Task: tune the thickness of a film with (11-20) faces until Cd2TeSe (P3m1) has a band gap of 1.541 eV, within 0.050 eV. All runs are PBEsol in GPAW. All geometries had been relaxed with LDA before this step. The available settings are limited to 4.4, 6.6, 8.8 and 11 Å, and the answer must be sought among these.

The first run, at 4.4 Å, gives 2.219 eV. Since the first run already used an extreme setting and its value was too high, the search can only move one way. 6.6 Å is next and gives 1.761 eV. Still not there, though the direction is right. At 11 Å we get 1.307 eV. 6.6 Å and 11 Å enclose the target. Trying 8.8 Å, which sits between them, gives 1.567 eV. That matches 1.541 eV within the tolerance. Search finished.